Problem: for Zr2GaFe3 (P6_3/mmc), which biaxial strain in the (10-10) plane brings the mean nearest-neighbour distance to 2.5990 Å within 0.0008 Å? Each trial is a SevenNet-l3i5 calculation in SevenNet. Only the settings 0, +0.8, +1.6 and +2.4 % can be used for runs.

We begin at 0 % and obtain 2.6140 Å.

Since the first run sat at the end of the range and came out too high, the search can move in one direction only. Step: +1.6 %, giving 2.6053 Å.

A linear estimate gives about +2.76 %. The nearest setting that can be run is +2.4 %. It gives 2.5986 Å.

This matches 2.5990 Å within the tolerance, which ends the search.